## Density of states near the Fermi level across crystals of space group P4/nmm that contain bismuth: finding a crystal with a set value

Suppose a density of states near the Fermi level of 0.24 states/eV per atom is required, within 0.02 states/eV per atom. Which of 12 crystals of space group P4/nmm that contain bismuth provides it? We calculate candidates one at a time, using VASP with PBEsol. The mean nearest-neighbour distance of each candidate is known from earlier calculations and is listed in the table below.

\begin{tabular}{lr}
\hline
candidate & mean nearest-neighbour distance (Å) \\
\hline
La2BiN & 2.6002 \\
MgCuBi & 2.7781 \\
MgMnBi2 & 2.9519 \\
MgAuBi & 2.8501 \\
Na2YBiSb & 2.9568 \\
InBiTeO & 2.7362 \\
RbMnBi & 3.1124 \\
CuBiTeO & 2.4863 \\
LiLaBi2 & 3.0555 \\
InBi & 3.1127 \\
In2BiF & 2.7794 \\
ThBiSe & 2.9941 \\
\hline
\end{tabular}

Among crystals of space group P4/nmm that contain bismuth, earlier results show that the density of states near the Fermi level is mostly higher where the mean nearest-neighbour distance is larger. This rule guides the search.

Starting with MgCuBi, the calculation gives a density of states near the Fermi level of 0.20 states/eV per atom. To bring the value up, the next candidate has a larger mean nearest-neighbour distance: In2BiF (2.7794 Å). It returns 0.26 states/eV per atom. Here we have found the crystal in question, and no further run is needed.